# Search over strain along [010] under uniaxial stress for a target uniaxial stress of Si3Ge2SnC2 (Pmm2)

Runs with PBE in CP2K were carried out on Si3Ge2SnC2 (Pmm2) to find the strain along [010] under uniaxial stress that gives a uniaxial stress of −0.8 GPa, within 0.2 GPa. Calculations can be carried out only at the following settings: -1.5, -0.75, +0.75 and +1.5 %.

A first run was made at −1.5 %, giving −1.9 GPa. With the value so far being too low, the search is moved towards +0.75 %, because more stretching needs more tensile stress. This run gives 1.0 GPa.

The linear estimate based on the last two runs is about −0.65 %. Since −0.75 % is the nearest available setting, it was chosen, giving −0.9 GPa. The value is accepted, since it falls within the tolerance of the target. The search ends after three runs.